We search 15 crystals of space group P4/mmm for one with a volume per atom of 14.593 Å³, within 0.700 Å³, and calculate each candidate in turn with PBEsol in VASP.

Below, each candidate comes with its known mean atomic mass.

| candidate | mean atomic mass (u) |
|---|---|
| LaEuNi2O6 | 50 |
| YTaGe2O6 | 51 |
| Pb4TeSe2S | 143 |
| NbCo2Cu | 69 |
| V2CrFe | 52 |
| K3VBi2O9 | 49 |
| Cu2AuSn | 111 |
| Cs4SnPbCl12 | 71 |
| Al4Co2NiPt | 60 |
| TiNbC2 | 41 |
| PbP | 119 |
| Ti3GeSnC3 | 46 |
| Pt2SeO | 121 |
| LaMnCu2 | 80 |
| Hg4Te2SeS | 146 |

Among crystals of space group P4/mmm, a higher mean atomic mass mostly goes with a larger volume per atom, according to earlier results. This guides which candidate we try.

First comes K3VBi2O9, with a result of 13.661 Å³.

The value falls short, and YTaGe2O6 (mean atomic mass 51 u, which is higher) comes next, giving 13.940 Å³.

The search therefore ends with this crystal as the one we are looking for.